The question is which of 11 crystals of space group R3m has a band gap of 2.49 eV, within 0.10 eV. I calculate the band gap for one candidate at a time with WC in GPAW 26.7.0.

The table below lists the volume per atom of each candidate, taken from earlier calculations.

```json
[
  {"candidate": "Be3CdSe3S", "volume per atom (Å³)": 18.80},
  {"candidate": "BaTiO3", "volume per atom (Å³)": 12.79},
  {"candidate": "NaCNO", "volume per atom (Å³)": 14.41},
  {"candidate": "NaGeNO", "volume per atom (Å³)": 17.66},
  {"candidate": "ScBN2", "volume per atom (Å³)": 9.78},
  {"candidate": "PtGeTeS", "volume per atom (Å³)": 19.69},
  {"candidate": "Zn3CdSe3S", "volume per atom (Å³)": 22.84},
  {"candidate": "AlGaSbAs", "volume per atom (Å³)": 25.98},
  {"candidate": "Cd2AsCl", "volume per atom (Å³)": 28.63},
  {"candidate": "AgGaS2", "volume per atom (Å³)": 18.74},
  {"candidate": "RbBrO3", "volume per atom (Å³)": 17.95}
]
```

Guide for the search: among crystals of space group R3m, earlier results show that a larger volume per atom mostly comes with a smaller band gap. My first calculation is for Cd2AsCl. It gives 0.00 eV. The last value is too low. I continue with PtGeTeS, whose volume per atom of 19.69 Å³ is smaller, and get 0.00 eV. Since the result falls short of the target, I choose ScBN2, with a smaller volume per atom of 9.78 Å³. It yields 2.47 eV. The result is close enough to 2.49 eV, so this crystal is my answer.